One of 14 films with (001) faces with an ionisation energy of 5.42 eV, within a tolerance of 0.10 eV, is sought. The candidates are calculated in turn with r2SCAN, using VASP 6.6.1. Relaxation of the crystal structures had been carried out with PBEsol before the present calculations were made. Earlier calculations provide the band gap for every candidate. These values are collected in the following table.

```
candidate        crystal structure                     film  band gap (eV)
SnF2(001)                 P4_12_12                   10.2 Å            3.2
Pb3SeS2(001)                  Immm                   19.0 Å            0.3
TiGe2O6(001)                    C2                   17.3 Å            4.5
LiGaO2(001)               I4_1/amd                    6.4 Å            1.9
Cs2AgAuCl4(001)                  –  11 Å, Au at the surface            2.0
Si(001)                    diamond          6.8 Å, H-capped            1.9
Na4SnS4(001)               P-42_1c                   13.9 Å            2.6
HfO2(001)                   rutile                   11.2 Å            4.1
BaH2(001)                     Pnma                   11.6 Å            3.0
SiGe(001)                     C2/m         20.1 Å, H-capped            1.0
ZrO2(001)                   rutile                    6.5 Å            4.5
CdSb(001)                     Pbca                    8.5 Å            0.9
PdPtTe4(001)                P2_1/c                    6.6 Å            0.3
Mg6SiGe2(001)                 Immm                   13.5 Å            0.6
```

In earlier results for films with (001) faces, the ionisation energy mostly rises with the band gap, a larger band gap going with a higher ionisation energy. This trend guides the selection. The calculation is first performed for Mg6SiGe2(001), yielding an ionisation energy of 4.03 eV. This result is too low, so a crystal with a larger band gap is taken next: Cs2AgAuCl4(001), with a band gap of 2.0 eV. It gives 5.33 eV. The target of 5.42 eV is met within the tolerance, and the search among the crystals ends here.